Our task is to locate the biaxial strain in the (001) plane that brings the density of AlInP2 (P-4m2) to 3.577 g/cm³, within 0.004 g/cm³, by means of PBE calculations in ABINIT. The search is restricted to the settings at which runs can be performed, namely -0.8, 0, +0.8 and +1.6 %.

Starting at −0.8 %, we obtain 3.632 g/cm³. We know from physics that stretching a crystal usually lowers its density. With the present value too high, the appropriate next setting is +0.8 %, and the calculation there gives 3.576 g/cm³. The result is within the tolerance, so the target of 3.577 g/cm³ is met and no further runs are needed. Interpolated between the runs, the setting for exactly 3.577 g/cm³ is about +0.771 %.